We want the biaxial strain in the (001) plane that brings the mean nearest-neighbour distance of Si4Ge2Sn3C5 (Cm) to 2.0366 Å, allowing 0.0009 Å either way. Calculations with PBEsol in GPAW 26.7.0 settle this. The workflow supports runs at -2.4, -1.6, -0.8 and 0 % and at no other settings.

We start at -2.4 %, which gives 2.0259 Å.

With the value too low at this point, the physics helps: stretching a crystal usually moves its atoms apart. Following that, the next setting is -0.8 %, which gave 2.0339 Å.

From a straight line through the two latest points, the target should lie near -0.26 %. At 0 %, the nearest available setting, we get 2.0384 Å.

The search ends without a match. Results for -0.8 % and 0 %, two neighbouring settings, fall on either side of 2.0366 Å, and neither is close enough. The nearest is 0 %, which gave 2.0384 Å. Interpolating linearly between them gives about -0.32 % for the target.